At what share of Se replaced by S is the lattice parameter a of ZnSe (zinc blende) equal to 5.5435 Å, within 0.0100 Å? We settle this with PBEsol calculations in VASP. Calculations can be done at 0, 25, 50, 75 and 100 % and at no other settings.

Our first calculation is at 0 %, and it gives 5.6380 Å.
We started at the edge of the range and landed too high. From here the search can only go one way, so we try 50 %. This gives 5.4986 Å.
A linear estimate from the last two points puts the target near 34 %, so we run at 25 %, the closest setting, and get 5.5686 Å.
Neither 25 % nor 50 % gives a result within the tolerance, although the target of 5.5435 Å lies between them. Of the two, 25 % comes closest with 5.5686 Å. Drawing a straight line between the two results, we would reach the target at about 34 %.